Selecting among crystals of space group I-4m2 by band gap

Which of 15 crystals of space group I-4m2 has a band gap of 1.10 eV, within 0.10 eV? The band gap is calculated with HSE06 in the unnamed plane-wave code, one candidate at a time. All calculations use crystal structures relaxed previously with r2SCAN. The table lists the known mean atomic mass of every candidate.

```json
[
  {"candidate": "Li2MgZrO4", "mean atomic mass (u)": 24},
  {"candidate": "AlGa2In2N5", "mean atomic mass (u)": 47},
  {"candidate": "InAgAu2", "mean atomic mass (u)": 154},
  {"candidate": "Al2In3Sb5", "mean atomic mass (u)": 101},
  {"candidate": "AlGa2In2As5", "mean atomic mass (u)": 77},
  {"candidate": "SiGeSn2O8", "mean atomic mass (u)": 39},
  {"candidate": "ZnGaCuIr", "mean atomic mass (u)": 98},
  {"candidate": "Al2In3N5", "mean atomic mass (u)": 47},
  {"candidate": "SrZnAu5", "mean atomic mass (u)": 163},
  {"candidate": "Ga2AgAsSe2", "mean atomic mass (u)": 80},
  {"candidate": "In2AgAsSe2", "mean atomic mass (u)": 95},
  {"candidate": "AlGa2In2P5", "mean atomic mass (u)": 55},
  {"candidate": "InAu2Pd", "mean atomic mass (u)": 154},
  {"candidate": "BaMgAgGe2", "mean atomic mass (u)": 83},
  {"candidate": "Ga2CuPSe2", "mean atomic mass (u)": 65}
]
```

Among crystals of space group I-4m2, a higher mean atomic mass has mostly gone with a smaller band gap in earlier results. The search uses this to pick the next candidate.

First, AlGa2In2P5 is calculated: 2.21 eV.

The result exceeds the target. BaMgAgGe2, whose mean atomic mass is higher at 83 u, follows and gives 0.00 eV.

Linear estimation places the target at a mean atomic mass near 69 u. Among the candidates left, Ga2CuPSe2 lies nearest, at 65 u, and its result is 1.31 eV.

A linear estimate from the last two results gives a mean atomic mass of about 68 u. Of the remaining candidates, AlGa2In2As5 (77 u) is closest. It yields 1.09 eV.

This crystal meets the target of 1.10 eV, so the search stops here.